A target bulk modulus among crystals that contain iodine

The task is to find, among 12 crystals that contain iodine, a crystal with a bulk modulus of 36 GPa, to within 1 GPa. Each candidate is calculated separately with PBE+D3(BJ) in VASP.

Earlier calculations give the volume per atom for every candidate. These values are collected in the following table.

```
candidate	structure	volume per atom (Å³)
Mg2AsI	R3m	30.6
Cd2PI	R3m	31.1
Mg2IBr3	P3m1	28.1
Zn2IN	P3m1	19.6
LaIO	P4/nmm	25.7
AsI3	R-3	36.2
BiSbI6	P312	41.4
LiBiI4	C2/m	36.2
HfAsI	P3m1	27.3
InSbI3Cl3	P3	34.4
BiSbI3Cl3	P3	36.0
Sb2S2IBr	Pmn2_1	27.4
```

Among crystals that contain iodine, a larger volume per atom has mostly gone with a lower bulk modulus in earlier results. The search uses this to choose candidates. Starting with LiBiI4, we get 15 GPa. The result falls short of the target. We pick a crystal with a smaller volume per atom, LaIO at 25.7 Å³, and obtain 32 GPa. This is too low, so the next candidate has a smaller volume per atom: Zn2IN, with 19.6 Å³. It gives 47 GPa. This search ends after three runs with no match for the target of 36 GPa. By the search rule, the volume per atom of the wanted crystal should lie between 19.6 Å³ and 25.7 Å³. No candidate left on the list has a volume per atom there. The best result so far was that of LaIO, at 32 GPa.